Finding the share of Ga replaced by In at which GaAs (zinc blende) has a given density

The task is to find the share of Ga replaced by In at which GaAs (zinc blende) has a density of 5.06 g/cm³. A deviation of 0.01 g/cm³ is allowed. Each run is a calculation with PBE, done in VASP. Calculations are available only at 0, 25, 50 and 75 %.

At 50 %, the first calculation gives 5.21 g/cm³. The value exceeds the target. A second point is needed to see the trend. At 75 % we get 5.27 g/cm³.

This is further from the target than before. So we go the other way, to 25 %. There we get 5.14 g/cm³. The direction was right. The step was too small. A run at 0 % gives 5.06 g/cm³. This value is close enough to the target of 5.06 g/cm³. The search stops here.